This section describes a search for the biaxial strain in its plane that brings the ionisation energy of SnSeS (single layer) to 6.585 eV, within 0.010 eV. All runs use HSE06@PBE in GPAW 26.7.0. Prior to these calculations, all structures were relaxed with PBEsol. The set of admissible settings is restricted to 0, +1, +2 and +3 %.

At +3 %, the starting point, the calculation returns 6.833 eV. At the extreme setting used first, the computed value is too high. The remaining settings lie on a single side, and +2 % is taken next. It gives 6.762 eV. Fitting a straight line to the two most recent runs gives an estimate of about -0.5 %. The nearest setting that can be used is 0 %, where the result is 6.591 eV. This result is within the tolerance, and the search ends after three runs.